Selection of crystals of two elements by mean nearest-neighbour distance

This entry searches 13 crystals of two elements for a mean nearest-neighbour distance of 2.469 Å, within 0.040 Å. Each candidate is calculated in turn with HSE06 in the unnamed plane-wave code. Known values of mean atomic mass for the candidates:

```
candidate  structure  mean atomic mass (u)
HgSe       rock salt                   140
AlRu       CsCl type                    64
SnO2            C2/m                    50
Zr3Mo2          R-3m                    93
Cu2Se          Pn-3m                    69
InP         wurtzite                    73
CaC2            C2/m                    21
V3W           P4/mmm                    84
AlAg2         I4/mmm                    81
ZnTe       NiAs type                    96
Al3Rh       P6_3/mmc                    46
TiCu2           Cmcm                    58
Ti5Cu3        P4/mmm                    54
```

For crystals of two elements, the mean atomic mass and the mean nearest-neighbour distance mostly rise together. Earlier results show this. The choice of the next candidate follows it.

Starting with AlRu gives 2.574 Å.

This is too high. A crystal with a lower mean atomic mass is next: Ti5Cu3, with 54 u. It gives 2.709 Å.

Ti5Cu3 did not behave as the rule of thumb expects. Its result went further from the target. So the mean atomic mass alone does not decide. With the result above the target, Al3Rh is chosen for its lower mean atomic mass of 46 u. It gives 2.494 Å.

The search ends with this crystal, after three runs. Its result is within the tolerance.